Goal: an in-plane stress of -2.9 GPa for Ni5S8 (C2/m), within 0.3 GPa, by choice of biaxial strain in the (001) plane. The runs are done with MACE-MPA-0 in MACE. The choice of settings is limited to -2, -1, +1 and +2 %.

Starting at -1 % gives -1.3 GPa. The value so far is too high. Since more stretching needs more tensile stress, the next run uses -2 %. It gives -2.7 GPa. With -2.7 GPa at -2 %, the target of -2.9 GPa is met after two runs.